The task is to find, among 11 crystals of space group I4/mmm that contain copper, a crystal with a Fermi velocity of 2.4 ×10⁵ m/s, within 0.3 ×10⁵ m/s. We calculate the Fermi velocity for one candidate after another, with PBE in VASP. Before starting, it helps to recall the volume per atom of the candidates, known from earlier calculations:

| candidate | volume per atom (Å³) |
|---|---|
| Zr2Cu | 19.51 |
| NiCu3 | 11.65 |
| Cu2Pt | 13.22 |
| Cu2Ir | 12.99 |
| Al2Cu | 14.70 |
| Co2NiCu | 11.17 |
| NiCu2Pt | 12.69 |
| LiCu3 | 12.11 |
| NiCu2Ru | 12.36 |
| Co3Cu | 11.17 |
| NiCu2Ag | 13.12 |

To choose among the candidates, we use a trend seen in earlier results for crystals of space group I4/mmm that contain copper: those with a larger volume per atom mostly show a higher Fermi velocity. Our starting candidate is LiCu3. Its Fermi velocity turns out to be 8.9 ×10⁵ m/s. Since the value is too high, the next candidate should have a smaller volume per atom. We take Co2NiCu, with 11.17 Å³, which gives 2.6 ×10⁵ m/s. That matches the target of 2.4 ×10⁵ m/s, so this is the crystal we wanted, and the search is complete after two runs.